I looked for the biaxial strain in the (0001) plane at which the band gap of MgCdSn2O6 (R3) comes to 1.13 eV, within 0.02 eV, using PBE in CP2K. The available settings for runs are -2, -1, 0, +1 and +2 %, and no others.

I started at -1 %, which gives 1.47 eV. Since the result is too high and a single run shows no direction, I ran -2 % next. It gives 1.57 eV. Drawing a straight line through the last two results puts the target near +2.4 %. I ran the nearest setting, +2 %, and got 1.12 eV. This meets the target of 1.13 eV within the tolerance, and the search stops after three runs.